It was to be found at which biaxial strain in its plane the film height of WMoO6 (single layer) comes to 6.269 Å, within 0.007 Å. For this, calculations were run with PBEsol in VASP 6.6.1. Runs can only be carried out at the following settings: 0, +0.8, +1.6 and +2.4 %.

The first run, at 0 %, gave 6.320 Å.

Since the first run already used an extreme setting and its value came out too high, the search could only continue in one direction. The next run was made at +0.8 %, which gave 6.269 Å.

This agrees with the target of 6.269 Å within the tolerance. In total, two runs were made.